Among 12 crystals of space group Cmm2, a crystal with a bulk modulus of 225.88 GPa (tolerance 7.00 GPa) was sought. Each candidate was calculated in turn with MACE-MPA-0+D3(BJ) in MACE.

Previously calculated volumes per atom of the candidates are listed below.

| candidate | volume per atom (Å³) |
|---|---|
| NbCu3Te2S2 | 22.48 |
| SiGeSn2O8 | 10.44 |
| MgCd3Se2S2 | 26.32 |
| ZrHfGe2O8 | 11.11 |
| HfGe2SnO8 | 10.94 |
| YAlGa2N4 | 12.54 |
| BeCd3Se2S2 | 23.43 |
| ZrHfSn2O8 | 12.63 |
| Si2GeSnO8 | 9.36 |
| Al2Ga2SbAs3 | 24.13 |
| SiGe2SnO8 | 9.79 |
| ZnCd3Te2Se2 | 30.15 |

The candidates were ordered using a trend found in earlier results for crystals of space group Cmm2: those with a larger volume per atom mostly had a lower bulk modulus.

The first candidate was ZnCd3Te2Se2, with a bulk modulus of 45.67 GPa. The value was below the target. ZrHfSn2O8 followed, with a smaller volume per atom of 12.63 Å³, and yielded 189.15 GPa. Too low. The next candidate, Si2GeSnO8, had a smaller volume per atom (9.36 Å³) and gave 243.90 GPa. A straight line through the last two results put the target at a volume per atom of about 10.44 Å³. Of the remaining candidates, SiGeSn2O8 came nearest (10.44 Å³) and gave 213.37 GPa. With the result too low, the search moved to a smaller volume per atom: SiGe2SnO8 (9.79 Å³), which gave 225.49 GPa. This crystal fulfilled the target, 225.88 GPa, and the search ended after five runs.